# The in-plane stress of NaSr2LaTi4O12 (P-42m) as a function of biaxial strain in the (001) plane

This section determines the biaxial strain in the (001) plane at which NaSr2LaTi4O12 (P-42m) attains an in-plane stress of -3.760 GPa, within 0.500 GPa, using revPBE+U calculations carried out in the unnamed code. Calculations are available at -1.6, -0.8, +0.8 and +1.6 % and at no other settings.

We begin at +1.6 %, where the calculation yields 4.224 GPa. With the current result too high, the next step follows from the fact that more stretching needs more tensile stress. That step is -0.8 %, and its value is -2.237 GPa. According to a straight line through the two most recent results, the target lies at about -1.37 %. Since the nearest setting available is -1.6 %, the next run is made there and gives -4.603 GPa. Between -1.6 % and -0.8 %, two adjacent settings, the target of -3.760 GPa is passed, but both results miss it by more than the tolerance. Of these, -1.6 % comes nearest, at -4.603 GPa. Linear interpolation places the target at about -1.31 %.